Which of 14 films with (10-10) faces has a surface energy of 1.25 J/m², within 0.06 J/m²? We calculate the surface energy with MACE-MPA-0+D3(BJ) in MACE, one candidate at a time.

Here is the mean nearest-neighbour distance of each candidate, as found in earlier calculations.

| candidate | crystal structure | film | mean nearest-neighbour distance (Å) |
|---|---|---|---|
| Si3Ge6SnPb2(10-10) | P31m | 6.2 Å | 2.47 |
| CdTe(10-10) | wurtzite | 8.1 Å | 2.79 |
| HfSiO4(10-10) | P6_3mc | 5.1 Å | 1.70 |
| GaSiO3(10-10) | P-31m | 8.1 Å | 1.75 |
| GaInO3(10-10) | P6_3/mmc | 5.8 Å | 1.97 |
| Al3In3Sb2AsP3(10-10) | P31m | 18.9 Å | 2.49 |
| AlIn5N6(10-10) | P31m | 10.4 Å | 2.04 |
| Cs2ScCoBr6(10-10) | P-3m1 | 6.6 Å | 2.85 |
| ZnO(10-10) | wurtzite | 5.7 Å | 1.90 |
| SiO2(10-10) | P3_121 | 5.7 Å | 1.59 |
| Na3Sb(10-10) | P6_3/mmc | 9.2 Å | 2.95 |
| SiSnC2(10-10) | P6_3mc | 11.6 Å | 1.94 |
| BaNaP(10-10) | P-62m | 13.6 Å | 3.01 |
| CsICl2(10-10) | R-3m | 5.4 Å | 2.81 |

Earlier results for films with (10-10) faces link the two properties the opposite way: a larger mean nearest-neighbour distance mostly comes with a lower surface energy. This holds for films with (10-10) faces, and we use it to guide the choice. We begin with Cs2ScCoBr6(10-10) and get 0.19 J/m². This is too low, so we go to a crystal with a smaller mean nearest-neighbour distance. That is ZnO(10-10), with 1.90 Å. Its result is 1.12 J/m². A linear estimate through the last two points gives a mean nearest-neighbour distance of about 1.77 Å. Among the remaining crystals, GaSiO3(10-10) is nearest (1.75 Å). We get 1.29 J/m². That is close enough to 1.25 J/m². This crystal is the one we wanted.